This search goes through 11 crystals that contain scandium to find one with a longitudinal speed of sound of 6.431 km/s, within 0.200 km/s. The longitudinal speed of sound is calculated with SevenNet-0 in SevenNet 0.13.0, one candidate at a time. The mean atomic mass of each candidate is already known, as listed in the table below.

<table>
<tr><th>candidate</th><th>mean atomic mass (u)</th></tr>
<tr><td>Sc2GaSbTe5Se (Pm)</td><td>100</td></tr>
<tr><td>La2ScAlO6 (C2/m)</td><td>45</td></tr>
<tr><td>Ba2ScTaO6 (P4/mmm)</td><td>60</td></tr>
<tr><td>ScAuO2 (R-3m)</td><td>68</td></tr>
<tr><td>Y3Sc2GaN6 (Cm)</td><td>43</td></tr>
<tr><td>ScAl3Ga2N6 (C2/m)</td><td>29</td></tr>
<tr><td>ScPt (CsCl type)</td><td>120</td></tr>
<tr><td>LuScSi2O7 (C2/m)</td><td>35</td></tr>
<tr><td>ScGeSbTe4 (Cmme)</td><td>107</td></tr>
<tr><td>ScFeO3 (R-3)</td><td>30</td></tr>
<tr><td>Sc2O3 (R-3)</td><td>28</td></tr>
</table>

Since earlier results for crystals that contain scandium show that a higher mean atomic mass mostly comes with a lower longitudinal speed of sound, the mean atomic mass gives us a hint about where to look.

Starting with LuScSi2O7, the calculation yields 7.025 km/s. Because the result is too high, we choose La2ScAlO6, whose mean atomic mass of 45 u is higher. Its result is 6.401 km/s. That value is close enough to the target of 6.431 km/s, and this crystal is the one the search was after. It took two runs.